Which of 12 films that contain manganese has a density of states near the Fermi level of 0.68 states/eV per atom, within 0.02 states/eV per atom? We calculate the density of states near the Fermi level one candidate at a time with LDA in Quantum ESPRESSO. The table lists the mean nearest-neighbour distance of each candidate from earlier calculations.

```
candidate       crystal structure   film  mean nearest-neighbour distance (Å)
MnS(110)                rock salt  5.1 Å                               2.2672
MnW3(0001)                   R-3m  5.3 Å                               2.4380
MnCoSi(010)                  Pnma  3.5 Å                               2.3107
MnGa(110)                  P4/mmm  9.4 Å                               2.5305
MnCdTe2(11-20)              P-3m1  6.1 Å                               2.6752
MnCrGe2(110)              Heusler  4.1 Å                               2.5285
MnFe2Ni(110)               P4/mmm  3.4 Å                               2.3884
MnCo2Si(110)              Heusler  3.9 Å                               2.3209
MnGe(001)                   P2_13  9.2 Å                               2.3649
Mn3SeS2(010)                 Immm  7.3 Å                               2.3207
TiMnCo2(110)              Heusler  8.0 Å                               2.3808
MnFe2Si(110)              Heusler  5.8 Å                               2.3203
```

In films that contain manganese, a lower density of states near the Fermi level mostly goes with a larger mean nearest-neighbour distance, according to earlier results. This guides the search.

The search begins with MnCrGe2(110). The result is 0.75 states/eV per atom.

Above target. MnGa(110) has a larger mean nearest-neighbour distance, 2.5305 Å, and gives 0.68 states/eV per atom.

That matches 0.68 states/eV per atom. The search ends after two runs.